The objective is a mean nearest-neighbour distance of 2.617 Å for TiMo3Te4Se4 (P3m1), to within 0.001 Å, by adjusting the biaxial strain in the (0001) plane. Each run is a PBE+D3(BJ) calculation in GPAW. Calculations are available only at the following settings: -2, -1, 0, +1 and +2 %.

The first run, at 0 %, gives 2.612 Å. With the result too low, the next setting is chosen on the side indicated by physics: stretching a crystal usually moves its atoms apart. The run at +2 % returns 2.624 Å. Drawing a straight line through the two most recent results gives an estimate of about +0.8 %. At +1 %, the nearest setting available, the value is 2.618 Å. The result is close enough to the target, and the search stops after three runs.